For HfVSiC (R3m), runs with PBEsol in VASP were used to locate the pressure that gives a maximum atomic spin moment of 0.280 μB ± 0.005 μB. Calculations are available only at the following settings: 0, 5, 10 and 20 GPa.

Starting at 0 GPa, the value obtained is 0.327 μB.

A value that is too high at the outermost setting leaves only one direction open. This was the outcome of the first run, and the search continued with 5 GPa, which gave 0.299 μB.

A linear estimate from the last two results places the target near 8.4 GPa. The closest setting, 10 GPa, gives 0.277 μB.

The search therefore ends, having required three runs in total.

The table below summarises the runs described above, listed in the sequence in which they were made.

```
pressure (GPa),max. spin moment of an atom (μB)
0,0.327
5,0.299
10,0.277
```